For TaZn2 (Cmmm), the density should reach 11.46 g/cm³, within 0.01 g/cm³. The task is to find the strain along [001] under uniaxial stress at which this happens. Each run is a PBEsol calculation in VASP. The set of possible settings is -1.6, -0.8, 0, +0.8 and +1.6 %, and no others can be run.

The search begins at 0 %. Here the result is 11.50 g/cm³.

So far the result is too high. Since stretching a crystal usually lowers its density, the next setting should be +0.8 %. The run with +0.8 % gives 11.46 g/cm³. The target of 11.46 g/cm³ is met within the tolerance. The search took two runs.